Calculations with PET-OMat-S+D3(BJ), carried out in UPET 0.3.1, are used to find the biaxial strain in the (001) plane that brings the density of GaIn3N4 (P-43m) to 6.646 g/cm³, within 0.006 g/cm³. Of all possible settings, only -0.75, 0, +0.75 and +1.5 % are covered by calculations.

The first run, at 0 %, gives 6.686 g/cm³.

Given that stretching a crystal usually lowers its density, and that the present result is too high, the search continues with +0.75 %. The value there is 6.646 g/cm³. With that, the result lies within the tolerance, and the search stops after two runs.